Estimated Vickers hardness as a selection criterion for crystals that contain indium

A crystal is sought among 13 crystals that contain indium whose estimated Vickers hardness lies within 0.10 GPa of 6.28 GPa. The candidates are calculated in turn with PET-MAD-S 1.6+D3(BJ), run in UPET 0.3.1. Values of formation energy, known from earlier calculations, are as follows for each candidate.

```
candidate              formation energy (eV/atom)
Ga2In2SbAs2P (C2)                         -0.3375
Al2Ga2InAs5 (R3m)                         -0.4721
Al2InAsP2 (P3m1)                          -0.5504
Ga3In2N5 (I-4m2)                          -0.4480
Ga3InP4 (P-43m)                           -0.4562
AlGaInP3 (P3m1)                           -0.5030
GaInSb2 (P3m1)                            -0.1755
Ga3In3Sb2As2P2 (Pmm2)                     -0.2918
AlIn6As7 (R3m)                            -0.3881
AlGa2InSb4 (P3m1)                         -0.1891
GaIn5Sb4P2 (Cm)                           -0.2174
In4SbP3 (Amm2)                            -0.2733
AlGa2In3P6 (Cm)                           -0.4367
```

For crystals that contain indium, earlier results suggest that a higher formation energy usually comes with a lower estimated Vickers hardness, so the choice follows that trend.

1. We start with In4SbP3, which gives 3.89 GPa.
2. This is too low, so a crystal with a lower formation energy is taken next: AlGa2In3P6, with -0.4367 eV/atom. It gives 5.70 GPa.
3. From a linear estimate, the target corresponds to a formation energy of roughly -0.4891 eV/atom. We therefore calculate AlGaInP3, whose formation energy of -0.5030 eV/atom is nearest to this, and obtain 6.23 GPa.

The search ends here after three runs: this crystal meets the target.